Here we search 11 crystals that contain niobium for one whose density comes to 4.5 g/cm³ within 0.2 g/cm³. Calculations with r2SCAN in GPAW are run for one candidate at a time. The mean atomic mass is already known for every candidate and is listed in the table below.

```
candidate            structure  mean atomic mass (u)
NbWCN                       Pm                  75.7
TaNbP2                      Pc                  84.0
AgNbO3        cubic perovskite                  49.8
TiNbAlC                  P-3m1                  44.9
NbSi2C3                  I-4m2                  30.9
TaNb2N3                     Cm                  68.1
NbNiSi2Ge2                  C2                  58.8
NaNbO3                     R3m                  32.8
Hf2TiNbSi4                Pmmm                  76.3
TaNbW2Si6Ge2                Pc                  79.6
KNbS3         cubic perovskite                  45.6
```

To choose among the candidates, we relied on a trend seen in earlier results for crystals that contain niobium: a higher mean atomic mass mostly goes with a higher density.

1. We begin the search with NbNiSi2Ge2 and obtain a density of 6.6 g/cm³.
2. This is too high, so we next take a crystal with a lower mean atomic mass: TiNbAlC, whose mean atomic mass is 44.9 u. It gives 5.2 g/cm³.
3. A linear estimate from the last two results points to a mean atomic mass of roughly 37.9 u. Among the crystals not yet calculated, NaNbO3 is nearest at 32.8 u, and we obtain 4.4 g/cm³.

So this is the crystal that was sought, and the search ends at this point.